Question: what share of S replaced by Te gives CdS (zinc blende) a mean nearest-neighbour distance of 2.63 Å, within 0.01 Å? Runs at several settings with MACE-MPA-0+D3(BJ) in MACE answer it. Possible runs are restricted to the settings 0, 25, 50, 75 and 100 %.

The first run, at 25 %, gives 2.59 Å. That is lower than wanted, but from one run the direction is unclear. A run at 0 % gives 2.54 Å.

Drawing a straight line through the last two points puts the target near 45 %. We run at 50 %, the closest setting, and get 2.63 Å. With this, the target 2.63 Å is met within the tolerance. The search is complete.